We search for the biaxial strain in the (110) plane that sets the mean nearest-neighbour distance of CoPdRuSi6 (I4mm) to 2.3817 Å within 0.0010 Å. Each run uses PET-OMat-S in UPET. Calculations are available only at 0, +1.2, +2.4 and +3.6 %.

We begin with 0 %, which gives 2.3760 Å.

The result to date is too low. The next step follows from the fact that stretching a crystal usually moves its atoms apart. Setting +1.2 % gives 2.3817 Å.

The search is complete after two runs, as this result lies within the tolerance.